**Biaxial strain in the (0001) plane as a handle on the c-axis product of resistivity and mean free path of Ti (hcp)**

Task: find the biaxial strain in the (0001) plane at which the c-axis product of resistivity and mean free path of Ti (hcp) reaches 9.550 ×10⁻¹⁶ Ω m², within 0.020 ×10⁻¹⁶ Ω m². Each trial is a PBEsol calculation in Quantum ESPRESSO 7.5. Keep in mind that calculations are possible at -1.6, -0.8, 0, +0.8 and +1.6 % only.

We start at 0 % and obtain 9.809 ×10⁻¹⁶ Ω m². With the result above the target and only one run done, the direction is unclear. A run at +0.8 % gives 10.222 ×10⁻¹⁶ Ω m². From a linear estimate based on the last two runs, the target lies near -0.50 %. The closest setting we can use is -0.8 %, giving 9.550 ×10⁻¹⁶ Ω m². The target of 9.550 ×10⁻¹⁶ Ω m² is now met within the tolerance, and the search is complete.